To find the pressure at which TaGeSnC (P3m1) attains a density of 8.421 g/cm³, within 0.030 g/cm³, we performed a series of PBEsol calculations with VASP. Since runs are possible only at 0, 2, 4 and 6 GPa, the answer is restricted to these values.

The search started from 6 GPa, which gives a value of 8.910 g/cm³.

It is known that pressure raises the density. As the current result was too high, this pointed to 4 GPa as the next setting, and the run there gave 8.750 g/cm³.

Drawing a straight line through the last two points suggests that the target is reached at roughly −0.1 GPa. At the nearest available setting, 0 GPa, the calculation yields 8.405 g/cm³.

This value lies within the tolerance, so the search was complete after three runs.